This section determines which strain along [110] under uniaxial stress brings the transverse strain of MnCuSb (I-4m2) to -0.786 % within 0.080 %, using PET-OMat-S in UPET. Calculations are available only at -2, -1, +1 and +2 %.

Beginning at +1 %, the calculation returns -0.404 %. So far the value is too high. It is known that a crystal that is stretched in one direction usually shrinks across it. The next run accordingly used +2 % and obtained -0.781 %. The result is close enough to -0.786 % to lie within the tolerance, so the search stops here.